Which of 10 crystals of space group R3m that contain phosphorus has a minimum direct gap of 0.288 eV, within 0.060 eV? The minimum direct gap is calculated for one candidate at a time with r2SCAN in GPAW. Structural relaxation was not part of these runs. It had been done before, with PBEsol. As a guide, the mean atomic mass of each candidate, already known, is listed in the following table.

```
candidate,mean atomic mass (u)
AlBP2,25
AlInP2,51
GaInP2,62
ZnInPS,61
GaInAsP,73
ZnGaPS,50
Ga2AsP,61
Al2SbP,52
Al2AsP,40
Zn2PI,72
```

In earlier results for crystals of space group R3m that contain phosphorus, those with a higher mean atomic mass mostly had a smaller minimum direct gap. This trend is used to decide which candidate to try next.

1. We start with Al2AsP. Its minimum direct gap comes out as 2.624 eV.
2. The value is too high. We move to a higher mean atomic mass and take Zn2PI (72 u), which gives 1.335 eV.
3. Because the last result exceeds the target, GaInAsP is taken next for its higher mean atomic mass of 73 u. Its result is 0.328 eV.

With this the search is complete. This crystal meets the target of 0.288 eV within the tolerance.